# Search among films that contain hydrogen for a crystal with the wanted ionisation energy

The question is which of 13 films that contain hydrogen has an ionisation energy of 3.9 eV, to within 0.2 eV. The ionisation energy is calculated for one candidate at a time with PBE in VASP. For each candidate, the band gap from previous calculations is listed below.

| candidate | crystal structure | film | band gap (eV) |
|---|---|---|---|
| Ca2HN(11-20) | P-3m1 | 3.5 Å | 0.279 |
| GdH3O3(0001) | P6_3/m | 7.2 Å | 3.428 |
| CsMgHCl2(11-20) | – | 7 Å, H at the surface | 4.169 |
| Mg2HF3(100) | – | 9 Å, H at the surface | 4.427 |
| CsRbH2(11-20) | R-3m | 11.0 Å | 2.031 |
| Rb2KScH6(110) | Fm-3m | 13.0 Å | 2.716 |
| Rb3B3H8Cl4(001) | – | 10 Å, Cl at the surface | 1.338 |
| KBH4(110) | F-43m | 4.7 Å | 5.436 |
| Cs3HBr2(11-20) | P-6m2 | 4.9 Å | 2.684 |
| LaH3(110) | Fm-3m | 5.9 Å | 1.063 |
| Na4H3F(110) | P4/mmm | 4.8 Å | 3.277 |
| CaHF(110) | half-Heusler | 5.8 Å | 3.699 |
| CsH(110) | CsCl type | 16.3 Å | 2.076 |

As a guide: in earlier results for films that contain hydrogen, a larger band gap usually came with a higher ionisation energy.

First up is CsMgHCl2(11-20), which gives 5.4 eV. That is too high, so a crystal with a smaller band gap is next: Rb2KScH6(110), whose band gap is 2.716 eV. It gives 4.6 eV. Linear estimate from the last two results: a band gap of about 1.445 eV. The closest remaining candidate is Rb3B3H8Cl4(001), at 1.338 eV, which gives 3.8 eV. This is the crystal we were looking for, so the search stops here.